Control of the lattice parameter c of InN (wurtzite) through the share of N replaced by C

The aim was a lattice parameter c of 5.7567 Å for InN (wurtzite), within 0.0070 Å, by varying the share of N replaced by C. Calculations used r2SCAN in VASP. Only 0, 5.56, 12.5 and 25 % are available as settings for the runs.

At 0 %, the result is 5.7281 Å.

Since the first run used an extreme setting and came out too low, the search could only continue in one direction. 12.5 % was next and gave 5.7824 Å.

A straight line through the last two runs points to about 6.6 %. The run at 5.56 %, the nearest setting, gives 5.7581 Å.

This is within the tolerance, and the search ends.